Which of the films with (10-10) faces has the required electron affinity

We searched 13 films with (10-10) faces for an electron affinity of 2.06 eV (tolerance 0.10 eV), calculating one candidate after another with HSE06@PBE in GPAW 26.7.0. All structures were relaxed with PBEsol before these calculations.

For each candidate, the band gap from earlier calculations is as follows:

```
candidate           crystal structure                    film  band gap (eV)
AlGa3In2N6(10-10)                P31m                   4.9 Å          1.854
AlGa3In2As6(10-10)               P31m                  18.4 Å          1.331
KTlCl2(10-10)                   P-3m1                   7.5 Å          4.644
CsRbCl2(10-10)                  P-3m1                  16.0 Å          5.823
Cd3Te2S(10-10)                      –  12 Å, S at the surface          1.778
CdTe(10-10)                  wurtzite                   7.9 Å          2.097
HgTe(10-10)                    P3_121                  14.3 Å          0.824
SrCa2F6(10-10)                  P-3m1                  13.6 Å          7.707
K2GeF6(10-10)                   P-3m1                  14.6 Å          8.315
BN(10-10)                    wurtzite                  13.2 Å          5.308
Ga3As2N(10-10)                      –  10 Å, N at the surface          0.484
AlN(10-10)                          –  8 Å, Al at the surface          3.834
Li2HfF6(10-10)                  P-31m                   4.3 Å          9.447
```

Going by earlier results for films with (10-10) faces, candidates with a larger band gap should mostly have a smaller electron affinity, so the choice is made on that basis. First up is Li2HfF6(10-10): its electron affinity comes out at 1.03 eV. Below the target, hence a smaller band gap: SrCa2F6(10-10), with 7.707 eV, gives 1.18 eV. Too low. A smaller band gap should help, so CsRbCl2(10-10) (5.823 eV) comes next, giving 1.47 eV. A linear estimate from the last two points suggests a band gap near 1.990 eV. The closest remaining candidate is CdTe(10-10), at 2.097 eV, giving 3.59 eV. A straight line through the last two results puts the target at a band gap of about 4.786 eV. Of those left, KTlCl2(10-10) comes nearest (4.644 eV), and it gives 2.15 eV. So this is the one, and the search is complete after five runs.